## Which of the crystals that contain mercury has the wanted effective electron mass?

Among 8 crystals that contain mercury, one with an effective electron mass of 0.7 mₑ, within 0.1 mₑ, is wanted. The calculations are done with PBE in FLEUR, candidate by candidate. Note the two steps: the structures were relaxed with PBEsol, and the properties were calculated afterwards with a different method.

We start from the minimum direct gap of each candidate, which earlier calculations have already provided:

```
candidate  structure  minimum direct gap (eV)
Mg3HgF8         C2/m                      3.5
ZnHgS2         P-4m2                      0.6
Zn2HgSeS2       P3m1                      0.6
HgTe          P3_221                      0.6
K4HgAs2         R-3m                      0.9
MgHgS2         P-4m2                      1.2
BeHgS2           R3m                      0.9
CdHgS2         P-4m2                      0.3
```

Among crystals that contain mercury, earlier results suggest that the effective electron mass is mostly larger when the minimum direct gap is larger. The search makes use of this trend.

First, we calculate ZnHgS2. The result is 0.1 mₑ. Too low. The next choice is Mg3HgF8, with a larger minimum direct gap of 3.5 eV, and it yields 0.7 mₑ. The search ends here, as this crystal matches what we were looking for.